The question is at which biaxial strain in the (001) plane the strain normal to the plane of Hf3CoNiSi3 (Amm2) reaches 1.6 %, within 0.2 %. I answer it with PBE calculations in VASP 6.6.1. I can run the calculation at -1.6, -0.8, +0.8 and +1.6 % and at no other setting.

A first calculation at -0.8 % yields 0.8 %.

It is known that a crystal that is stretched in a plane usually gets thinner across it. The value I have is too low, so I stepped to -1.6 % on the appropriate side and obtained 1.5 %. This is close enough to the target of 1.6 %, and the search ends after two runs.